Finding the strain along [100] under uniaxial stress at which Na2HgO2 (I4/mmm) reached the band gap we wanted

What we set out to find was the strain along [100] under uniaxial stress that brought the band gap of Na2HgO2 (I4/mmm) to 4.013 eV within 0.004 eV, using GLLB-SC calculations in GPAW 26.7.0. The structures we used had already been relaxed with PBEsol, a different method from the one used here. Only the settings -1.5, -1, -0.5 and 0 % are admissible for the calculations.

Our first try was at 0 %, which came out at 4.035 eV. That first run, at the outermost setting, gave a value that was too high. Nothing lay past it, so we went the other way to -0.5 %, and the result was 4.011 eV. That was within the tolerance, so we stopped there.